**Target transverse speed of sound among crystals that contain indium**

Among 9 crystals that contain indium, a crystal with a transverse speed of sound of 3.9 km/s, within 0.1 km/s, is sought. Each candidate is calculated in turn with LDA using VASP.

Earlier calculations give the following values of volume per atom for the candidates.

```
candidate           volume per atom (Å³)
HfInCu2 (Heusler)                   15.2
AlIn4As2P3 (R3m)                    24.8
Ga3InSbP3 (R3m)                     22.8
InPt3 (Cu3Au type)                  15.7
GaInAg2Te4 (I-4)                    30.5
YSc2InN4 (P4/mmm)                   12.1
ScInCu2O4 (C2/m)                    12.8
ScInCu2O4 (P2/m)                    12.8
ScInCu2O4 (P-3m1)                   12.7
```

The choice of candidates follows a trend seen in earlier results for crystals that contain indium, where a larger volume per atom mostly goes with a lower transverse speed of sound. First, GaInAg2Te4 is calculated. Its transverse speed of sound is 1.7 km/s. Too low. Moving to a smaller volume per atom, the next candidate is ScInCu2O4 (C2/m) (12.8 Å³), with a result of 2.7 km/s. Since the value falls short of the target, a crystal with a smaller volume per atom is chosen next. This is YSc2InN4, at 12.1 Å³, which gives 4.7 km/s. Too high. Moving to a larger volume per atom, the next candidate is ScInCu2O4 (P-3m1) (12.7 Å³), with a result of 2.7 km/s. Outcome of the screening: no match. Expected range of volume per atom, from the results and the search rule: 12.1 Å³ to 12.7 Å³. Untried candidates in that range: none. Closest computed value: 4.7 km/s, for YSc2InN4.